Determination of the share of Ga replaced by Al at which Ga4Bi2SbP (I-42m) attains a specified mean nearest-neighbour distance

The aim is a mean nearest-neighbour distance of 2.5100 Å (tolerance 0.0005 Å) for Ga4Bi2SbP (I-42m), to be reached by adjusting the share of Ga replaced by Al. All runs are carried out with VASP at the PBEsol level. Only the settings 0, 25, 50, 75 and 100 % can be used for runs.

At 25 %, a value of 2.5111 Å is obtained.

This is too high. Since one run does not show which direction to take, a second run is made at 75 %, giving 2.5160 Å.

Moving this way led away from the target, so the next run is made at 0 %, yielding 2.5098 Å.

The result agrees with the target, 2.5100 Å, to within the tolerance. The search is therefore stopped.